Search for the biaxial strain in the (100) plane that brings the volume per atom of Zr4HfN5 (I4/m) to 12.200 Å³, within 0.040 Å³. The values are calculated with MACE-MPA-0 in MACE. The set of possible settings is fixed. It consists of 0, +1.2, +2.4 and +3.6 %.

The first run is at 0 %. It gives 12.126 Å³. Because stretching a crystal usually gives it more volume and the current value is too low, the next setting to try is +1.2 %. This yields 12.319 Å³. The target of 12.200 Å³ sits between two neighbouring settings, 0 % and +1.2 %. Neither result is within the tolerance. The best available choice is 0 %, which gives 12.126 Å³. A linear estimate places the target at about +0.5 %.